## Selecting a crystal with a prescribed minimum direct gap from crystals of four elements

The task is to identify which of 14 crystals of four elements reaches a minimum direct gap of 2.09 eV within 0.09 eV. Calculations with PBEsol in the unnamed plane-wave code treat one candidate at a time.

For each candidate, the mean nearest-neighbour distance is known from earlier calculations and is given below.

```
candidate           mean nearest-neighbour distance (Å)
CaTi2PbO6 (P4/mmm)                                 2.09
NaLiCu2O2 (Immm)                                   1.92
ScAl2InN4 (P3m1)                                   1.96
GaIn2AsP2 (Cc)                                     2.44
SrCd2AsP (P4mm)                                    2.71
BaSrTi2O6 (Cm)                                     2.05
Lu3YNi4Sb4 (P-43m)                                 2.68
Y2ScCu3O6 (C2/m)                                   1.91
AlGa2InAs4 (Amm2)                                  2.47
ZrSn2Pb3O9 (P4mm)                                  2.14
Mg2Zn2CdTe5 (Imm2)                                 2.71
TaVMoO8 (Cm)                                       1.79
Al2In4AsP5 (Pmm2)                                  2.47
ZnBe2Cd3S6 (P1)                                    2.22
```

Within crystals of four elements, earlier results link a larger mean nearest-neighbour distance to a smaller value of minimum direct gap in most cases. The candidates are chosen accordingly. First, ZnBe2Cd3S6 is calculated, giving a minimum direct gap of 1.91 eV. This result is too low, so the next candidate has a smaller mean nearest-neighbour distance: CaTi2PbO6, with 2.09 Å. It gives 2.09 eV. This is the crystal that was looked for, and the search ends.